**Finding the biaxial strain in the (001) plane for a target mean nearest-neighbour distance in BaTiO3 (cubic perovskite)**

Target: a mean nearest-neighbour distance of 2.1871 Å ± 0.0006 Å for BaTiO3 (cubic perovskite), by adjusting the biaxial strain in the (001) plane. Calculations: PBE, VASP. Settings available for runs: 0, +1, +2 and +3 %. Intermediate values are not covered.

Starting at +2 %, the result is 2.1905 Å.

The current result is too high, and stretching a crystal usually moves its atoms apart. The search therefore moves to +1 % and obtains 2.1868 Å.

This meets the target of 2.1871 Å within tolerance, and the search ends after two runs in total.

The runs suggest, by interpolation, that exactly 2.1871 Å lies at about +1.08 %.